Which of 13 gold-doped crystals has a change in volume per atom of -0.95 %, within 0.10 %? You calculate the change in volume per atom for one candidate at a time with PET-OMAD-S in UPET. We start from known values. The next table gives the distance to the site's neighbours of each candidate from earlier work.

```
candidate   crystal structure                      defect  mean distance to neighbours (Å)
LiAg7                   Fm-3m  Au-doped, cell of 32 atoms                            2.851
ZrTi2PtSi4                 Pm  Au-doped, cell of 32 atoms                            2.679
Ag                        fcc  Au-doped, cell of 27 atoms                            2.867
Mg2GaAgS4              Pmn2_1  Au-doped, cell of 32 atoms                            2.491
NiSi3P4                 I-42m  Au-doped, cell of 32 atoms                            2.357
Mg2Cd3Ag3               P-6m2  Au-doped, cell of 24 atoms                            2.924
Ag5Pb2O6                P-31m  Au-doped, cell of 26 atoms                            2.324
HfN                 rock salt  Au-doped, cell of 54 atoms                            2.409
Na2HgSn                 F-43m  Au-doped, cell of 32 atoms                            3.023
ZnPdP4                     Pc  Au-doped, cell of 24 atoms                            2.609
AgW4                   I4/mmm  Au-doped, cell of 25 atoms                            2.956
PdSe                   P4_2/m  Au-doped, cell of 32 atoms                            2.484
ZnCu2SiTe4              I-42m  Au-doped, cell of 32 atoms                            2.694
```

The choice follows a trend from earlier results for gold-doped crystals. Where the distance to the site's neighbours is larger, the change in volume per atom is mostly smaller.

You start with Au-doped Mg2GaAgS4, which gives -0.25 %. That is too high, so the next candidate has a larger distance to the site's neighbours: Au-doped ZrTi2PtSi4, with 2.679 Å. It gives 1.09 %. The result for Au-doped ZrTi2PtSi4 moves away from the target, against the rule of thumb, so the distance to the site's neighbours is not all that counts. The search continues. Since the value exceeds the target, Au-doped Na2HgSn comes next, with a larger distance to the site's neighbours of 3.023 Å. It gives -1.68 %. The last two points suggest, on a straight line, a distance to the site's neighbours of roughly 2.932 Å. Among the remaining crystals Au-doped Mg2Cd3Ag3 is closest, at 2.924 Å. Its result is -0.99 %. The value is close enough to -0.95 %, so this crystal is the answer.